The task is to find a crystal with a band gap of 3.604 eV among 12 crystals of three elements. A result within 0.100 eV counts. We run rSCAN in GPAW 26.7.0, one candidate at a time. A note on structures. These were relaxed with PBE before the calculations here.

The mean atomic mass needs no new calculation. Here are the known values for all candidates.

```
candidate  structure  mean atomic mass (u)
Ga2AsP         P-4m2                 61.34
Mg2PbP2        P-4m2                 63.55
HfGeO4          Cmmm                 52.52
K5Sr2As3      I4/mmm                 59.55
GaHO2         Pmn2_1                 25.68
Na2TeO          P31m                 47.39
WPb3S6         Fm-3m                 99.78
Zr2Si3Pb        C2/m                 78.98
K2SnCl6       P4/mnc                 45.51
Ga5Sb4As         I-4                 91.06
NbVC2          P-6m2                 41.97
ZnCd2Se3        P3m1                 87.85
```

Among crystals of three elements, a higher mean atomic mass mostly goes with a smaller band gap. This guides our choice. We start with K5Sr2As3. The result is 0.486 eV. To bring the value up, the next candidate has a lower mean atomic mass: NbVC2 (41.97 u). The result is 0.000 eV. With NbVC2, we got further from the target, not closer. The rule of thumb failed here. Other factors matter besides the mean atomic mass. The search continues. With the result below the target, the search moved to GaHO2, whose mean atomic mass is lower at 25.68 u, and obtained 3.538 eV. This crystal meets the target, 3.604 eV, and we stop after three runs.